Calculations with PET-MAD-S 1.6 in UPET were run on one candidate at a time to find which of 14 crystals with the fluorite structure had a minimum optical phonon frequency of 108 cm⁻¹, within 10 cm⁻¹. The following values of mean nearest-neighbour distance, one per candidate, came from earlier calculations.

| candidate | mean nearest-neighbour distance (Å) |
|---|---|
| RuSi2 | 2.436 |
| GePb2 | 3.104 |
| ZrO2 | 2.201 |
| PtSn2 | 2.806 |
| LaN2 | 2.494 |
| NiSi2 | 2.325 |
| AuSn2 | 2.919 |
| CdF2 | 2.331 |
| PtPb2 | 2.931 |
| HfO2 | 2.188 |
| MgF2 | 2.129 |
| AuSb2 | 2.955 |
| YH2 | 2.258 |
| PbF2 | 2.567 |

The choice was guided by earlier results for crystals with the fluorite structure: in most of them, a larger mean nearest-neighbour distance came with a lower minimum optical phonon frequency. Starting with YH2, the result was 899 cm⁻¹. The value was too high. The search moved to a larger mean nearest-neighbour distance with GePb2 (3.104 Å), which gave 60 cm⁻¹. The last two results, joined by a straight line, suggested a mean nearest-neighbour distance of about 3.056 Å. The next run was therefore for AuSb2, at 2.955 Å, and gave 81 cm⁻¹. A straight line through the last two results put the target at a mean nearest-neighbour distance of about 2.763 Å. Of the remaining candidates, PtSn2 came nearest, with 2.806 Å, and it gave 129 cm⁻¹. A straight line through the last two results gave about 2.871 Å for the mean nearest-neighbour distance at the target. The candidate left closest to this was AuSn2, at 2.919 Å, and it gave 109 cm⁻¹. The tolerance was met with this crystal, and the search ended.